At which biaxial strain in the (100) plane does the density of NaCuO (I4/mmm) reach 3.795 g/cm³, within 0.010 g/cm³? You answer this with SevenNet-l3i5 calculations in SevenNet 0.13.0. Only the settings -4.5, -3, -1.5 and 0 % are available for runs.

At 0 %, the first calculation yields 3.662 g/cm³. So far the result is too low. We know that stretching a crystal usually lowers its density. This tells us which side to search, and the next run uses -3 %, which gives 3.799 g/cm³. That meets the target within the tolerance. The search ends here, after two runs. The interpolated setting for exactly 3.795 g/cm³ is about -2.91 %.